### Tuning the volume per atom of TiTa3C4 (Pmmm) through the strain along [010] under uniaxial stress

Sought is the strain along [010] under uniaxial stress at which TiTa3C4 (Pmmm) has a volume per atom of 11.24 Å³ (within 0.02 Å³). Calculations with PBE in GPAW 26.7.0 are used for this. The runs are restricted to -1.5, 0, +1.5 and +3 %.

First, 0 % is tried. This gives 10.99 Å³.

It is known that stretching a crystal usually gives it more volume. With the current value too low, the search was therefore moved to +1.5 %, which gave 11.12 Å³.

Linear estimation from the last two runs points to about +2.9 %, so +3 % is used as the nearest setting. This yields 11.24 Å³.

Since the tolerance is satisfied, the search stops at this point, after three runs.